## Which biaxial strain in the (001) plane gives CoCu3 (Cmmm) the mean nearest-neighbour distance we want?

At which biaxial strain in the (001) plane does the mean nearest-neighbour distance of CoCu3 (Cmmm) reach 2.4382 Å, to within 0.0030 Å? Calculations with PBEsol in CP2K 2026.2 can answer that. Here the choice is restricted: a run can be set up at -1.5, 0, +1.5 and +3 %, but nowhere else.

At −1.5 %, the starting point, the result is 2.4883 Å. With the first run at a limit of the range and its value too high, the remaining candidates all lie on one side. Trying 0 % next gives 2.4607 Å. A straight line through the last two runs reaches the target at about +1.2 %. The nearest available setting is +1.5 %, which gives 2.4380 Å. With that, the target of 2.4382 Å is met within the tolerance after three runs.